Among 9 crystals that contain phosphorus, we seek one with a shear modulus of 61.88 GPa within 1.00 GPa. The shear modulus is calculated for one candidate at a time with LDA in CP2K.

Previously calculated values of the formation energy are available for all candidates and are reported in the table that follows.

```
candidate,structure,formation energy (eV/atom)
Al2In2SbAsP2,Pmm2,-0.297
GaP,wurtzite,-0.419
GaBP2,R3m,-0.184
In2AsP,I-42d,-0.214
Ga2InAs2P,I-4m2,-0.287
In4Sb3P,P-43m,-0.108
GaIn2AsP2,P3m1,-0.257
SbP3,Pm,0.107
BPO4,I-4,-2.574
```

Among crystals that contain phosphorus, previous calculations indicate that a higher formation energy generally accompanies a lower shear modulus, and the selection is made accordingly.

Calculation of the shear modulus of GaIn2AsP2, the first candidate, gives 36.76 GPa. With the result too low, GaP is selected for its lower formation energy (-0.419 eV/atom). Its calculated value is 55.83 GPa. The result being too low, the search proceeds to BPO4, whose formation energy of -2.574 eV/atom is lower. It returns 62.21 GPa. This crystal is therefore the one sought, and the search ends after three runs.